LaCO (C2/m): the share of O replaced by S that gives the wanted band gap

Calculations with PBEsol in the unnamed plane-wave code are used to find the share of O replaced by S at which LaCO (C2/m) has a band gap of 1.94 eV, to within 0.04 eV. No settings other than 0, 25, 50, 75 and 100 % were considered in the runs.

Starting at 25 %, a value of 2.36 eV is obtained. As the result is too high and its dependence on the setting is not yet known, 0 % is tried as a second point. It yields 2.89 eV. A straight line through the last two runs reaches the target at about 45 %. The nearest available setting, 50 %, gives 1.96 eV. With this, the tolerance is satisfied. In total, three runs were made.